# Controlling the density of WSeS (P-6m2) through the pressure

Calculations with PET-OMAD-S+D3(BJ) in UPET were used to establish the pressure at which WSeS (P-6m2) attained a density of 9.57 g/cm³, with a tolerance of 0.02 g/cm³. The grid of settings comprised 0, 1.5, 3 and 4.5 GPa only.

The first run, at 0 GPa, gave 9.24 g/cm³.

The result was too low. It is known that pressure raises the density. The search therefore moved to 3 GPa, and this run gave 9.58 g/cm³.

The run at 3 GPa gave 9.58 g/cm³, which met the target of 9.57 g/cm³.